At which biaxial strain in its plane does the film height of GaS (single layer) reach 4.626 Å, within 0.008 Å? Runs with LDA in SIESTA answer this. The choice is limited to 0, +1.2, +2.4 and +4.8 %, since calculations are possible at these settings and at no others.

At +1.2 %, the first calculation gives 4.591 Å. Since the result is too low and a single run says nothing about direction, +2.4 % is tried next. The result is 4.552 Å. Drawing a straight line through the last two results puts the target near +0.1 %. The run at 0 %, the nearest setting, gives 4.629 Å. That result is within the tolerance, and the search stops after three runs.